Among 12 films with (11-20) faces that contain selenium, which one reaches an ionisation energy of 4.91 eV, within 0.05 eV? We calculate the ionisation energy with LDA in CP2K, candidate by candidate. The crystal structures were relaxed beforehand with PBE. Previous calculations already give one property for each candidate. That property is the band gap. The table shows it.

```
candidate	crystal structure	film	band gap (eV)
ZnCd2SeS2(11-20)	P3m1	4.1 Å	2.16
Cd3SeS2(11-20)	P3m1	8.5 Å	1.41
ZnCdSeS(11-20)	P3m1	6.1 Å	1.90
MgPbSeS(11-20)	R3m	6.1 Å	0.62
Zn5Te2Se2S(11-20)	R3m	6.2 Å	1.77
MgZn3SeS3(11-20)	R3m	3.9 Å	2.92
MgZnSeS(11-20)	P3m1	10.1 Å	2.22
MgCdSe2(11-20)	P3m1	6.5 Å	2.05
Cd3TeSe2(11-20)	P3m1	4.5 Å	1.91
SnPb4Se5(11-20)	R-3m	4.4 Å	1.26
Sn2TeSe(11-20)	R-3m	8.8 Å	0.66
ZnCdSe2(11-20)	R3m	8.4 Å	1.43
```

Earlier results for films with (11-20) faces that contain selenium show a trend. Those with a larger band gap mostly have a higher ionisation energy. We use this to guide the choice.

We calculate ZnCdSeS(11-20) first. Its ionisation energy is 6.06 eV.

Above the target, so we move to a smaller band gap. MgPbSeS(11-20) (0.62 eV) yields 4.77 eV.

Drawing a straight line through the last two results gives about 0.76 eV for the band gap. Of those left, Sn2TeSe(11-20) (0.66 eV) is nearest: 4.90 eV.

That crystal meets the target of 4.91 eV. The search ends after three runs.